Calculations with rSCAN in VASP were run for LaYSc2O6 (I-42m) to find the biaxial strain in the (110) plane giving a band gap of 3.68 eV, within 0.01 eV. Before these calculations, the structures were relaxed with PBEsol. Runs could be carried out only at 0, +0.5, +1 and +1.5 %.

At 0 %, the first calculation gave 3.75 eV. The opening run sat at one end of the range of settings, and its result was too high. That left settings on one side only, and the run at +1 % that followed gave 3.60 eV.

From the last two runs, a linear estimate placed the target near +0.47 %. We used the closest available setting, +0.5 %, and obtained 3.68 eV. That result was close enough to 3.68 eV, so the search stopped after three runs.